### Search among films that contain silicon for a crystal with a set work function

The question addressed is which of 15 films that contain silicon has a work function of 4.64 eV, within 0.07 eV. The work function is calculated one candidate at a time with PBEsol in the unnamed code. The mean nearest-neighbour distance of each candidate, as known from earlier calculations, is listed in the following table.

```
candidate           crystal structure                     film  mean nearest-neighbour distance (Å)
Th3ScSi2Ge2(010)                    –  12 Å, Sc at the surface                                 2.81
Nb3Si3As2N(100)                     –   10 Å, N at the surface                                 2.40
PdSi(001)                           –  12 Å, Si at the surface                                 2.42
Si2GeC(100)                    Pmn2_1                    5.1 Å                                 2.00
YCuAuSi2(100)                       –   8 Å, Au at the surface                                 2.46
LiAlSi(001)                    P4/nmm                   19.9 Å                                 2.61
Sc2CdCu3Si3(10-10)                  –  11 Å, Cd at the surface                                 2.52
NiSi(100)                        Pnma                   10.2 Å                                 2.26
Si2GeSnC2(100)                   Imm2                    4.7 Å                                 2.00
Pt4SiGe2Pb(001)                     –  11 Å, Pb at the surface                                 2.47
ScZr3Hf4Si8(001)                    –  12 Å, Sc at the surface                                 2.54
Ti20Al9Si6(0001)                    –  11 Å, Si at the surface                                 2.64
Zr2SiC(010)                    Pmc2_1                   10.1 Å                                 2.33
Co4SiGe3(010)                      Cm                    7.3 Å                                 2.27
HfPtSi(001)                      Pnma                   15.0 Å                                 2.54
```

Among films that contain silicon, a larger mean nearest-neighbour distance has mostly been found together with a smaller work function in earlier results. The choice of the next candidate is guided by this. A first calculation was made for LiAlSi(001), giving 3.15 eV. Since the result was too low, Si2GeSnC2(100) was chosen next for its smaller mean nearest-neighbour distance of 2.00 Å. A value of 4.67 eV was obtained. This crystal is therefore taken to be the one sought, and the search is concluded after two runs.